Finding the biaxial strain in the (001) plane that gives BaSe (rock salt) the in-plane stress I want

The aim is to locate the biaxial strain in the (001) plane for which the in-plane stress of BaSe (rock salt) comes to -1.441 GPa within 0.100 GPa, using PBE in GPAW 26.7.0. The choice is restricted to -1.5, -0.75, +0.75 and +1.5 %, since those are the only settings at which runs can be made.

The first run, at -0.75 %, gives -0.699 GPa.

The value so far is too high, and since more stretching needs more tensile stress, the next setting to try is -1.5 %, which gives -1.482 GPa.

The result is within the tolerance, which ends the search after two runs.

An interpolation between the calculated points places exactly -1.441 GPa at about -1.461 %.